The aim is to find, among 9 crystals that contain tin, a crystal with a maximum zone-centre phonon frequency without LO shift of 486.56 cm⁻¹, allowing 20.00 cm⁻¹. Calculations with r2SCAN in VASP 6.6.1 are done for one candidate after another.

Earlier calculations provide the volume per atom for all of the candidates, summarised in the table that follows.

\begin{tabular}{lrr}
\hline
candidate & structure & volume per atom (Å³) \\
\hline
SnBr2 & rutile & 36.56 \\
Si7Sn & P-43m & 21.69 \\
SnSb & rock salt & 28.84 \\
Si3Sn & R3m & 23.48 \\
AuSn & NiAs type & 22.86 \\
InSnTe2 & P4/mmm & 31.32 \\
SnO2 & P3\_121 & 16.62 \\
PtSn & NiAs type & 20.23 \\
CdAg2SnTe4 & I-42m & 33.93 \\
\hline
\end{tabular}

Among crystals that contain tin, a larger volume per atom has mostly gone together with a lower maximum zone-centre phonon frequency without LO shift in earlier results, and the search makes use of this.

We begin with SnBr2, for which the calculation gives 146.21 cm⁻¹.

Since the value is too low, we move to a crystal with a smaller volume per atom, namely Si3Sn at 23.48 Å³. Its result is 473.60 cm⁻¹.

Since this result falls within the tolerance, this is the crystal that was sought, found after two runs.